Here I look among 8 crystals that contain niobium for one with an effective electron mass of 1.73 mₑ within 0.06 mₑ, calculating each candidate in turn with PBE in FLEUR MaX-R8.1. The geometries come from a prior relaxation with PBEsol.

The table below shows the band gap for every candidate, taken from earlier calculations.

| candidate | structure | band gap (eV) |
|---|---|---|
| Li2NbBiO6 | R-3 | 1.49 |
| Na2TaNbO6 | Fm-3m | 2.00 |
| Li3NbS4 | P-43m | 2.83 |
| YNbPb2O6 | Fm-3m | 2.32 |
| YNbGe2O8 | I-4 | 2.92 |
| Cs2TaNbO6 | Fm-3m | 1.62 |
| K2NbBiO6 | Fm-3m | 0.51 |
| Sc2TaNbO8 | P2 | 3.75 |

Among crystals that contain niobium, a larger band gap has mostly gone with a larger effective electron mass in earlier results, and this guides my choice.

For YNbPb2O6, my first candidate, I obtain 0.28 mₑ. The result is below the target. Next I try Sc2TaNbO8, whose band gap is larger (3.75 eV), and obtain 2.00 mₑ. Too high. I move to a smaller band gap and choose YNbGe2O8 (2.92 eV), which gives 1.76 mₑ. This is the crystal I was looking for, found after three runs.